## Selecting a candidate by effective hole mass from crystals that contain silicon

Question: which of 12 crystals that contain silicon has an effective hole mass of 1.47 mₑ, within 0.09 mₑ? The effective hole mass is calculated for one candidate at a time with PBEsol in VASP 6.6.1. Earlier calculations give the minimum direct gap for every candidate, as listed below.

| candidate | minimum direct gap (eV) |
|---|---|
| Si7GeC8 (R3m) | 2.76 |
| HfSiGe2O8 (Cmm2) | 2.28 |
| Si4SnC5 (Cm) | 1.28 |
| MgZnSi2Sb4 (I-4) | 0.48 |
| ZrHfTiSiS8 (I-4) | 0.57 |
| Si3Ge2 (R3m) | 0.85 |
| Si6GeSnO16 (C2) | 3.91 |
| Cu2SiSe3 (Cc) | 0.31 |
| SiSn3O8 (C2) | 2.05 |
| Ag2HgSiTe3S (Cm) | 0.31 |
| CuAgHgSiS4 (I-4) | 0.39 |
| MgAg2SiS4 (I-4) | 1.90 |

Guided by earlier results for crystals that contain silicon, where a larger minimum direct gap mostly came with a larger effective hole mass, the search picks candidates accordingly. First up is SiSn3O8, at 2.29 mₑ. With the result too high, the search moves to Si4SnC5, whose minimum direct gap is 1.28 eV, a smaller value. It yields 0.62 mₑ. On a linear estimate, the target corresponds to a minimum direct gap of about 1.67 eV. Running MgAg2SiS4, the closest remaining candidate at 1.90 eV, gives 1.07 mₑ. Search status: closed without a match. Based on the results so far and the rule guiding the search, the wanted crystal should have a minimum direct gap between 1.90 eV and 2.05 eV. None of the untried candidates falls in that range. The closest result was that of MgAg2SiS4, at 1.07 mₑ.